**Exercise: adjusting the share of Te replaced by Se to set the volume per atom of AgTe3 (Im-3m)**

We look for the share of Te replaced by Se that brings the volume per atom of AgTe3 (Im-3m) to 25.5 Å³, with a tolerance of 0.3 Å³, using PBEsol calculations in SIESTA 5.4.2. Calculations are possible at 0, 33.3, 66.7 and 100 %, but not at any setting in between.

A first run at 0 % yields 27.8 Å³.

At the extreme setting the value is too high. With no setting further out to try, the search has to continue on the opposite side, and 66.7 % is the next candidate. Its result is 23.3 Å³.

A straight line through the last two runs reaches the target at about 34 %. The nearest available setting is 33.3 %, which gives 25.5 Å³.

The target of 25.5 Å³ is reached at 33.3 %, which gives 25.5 Å³. This took three runs.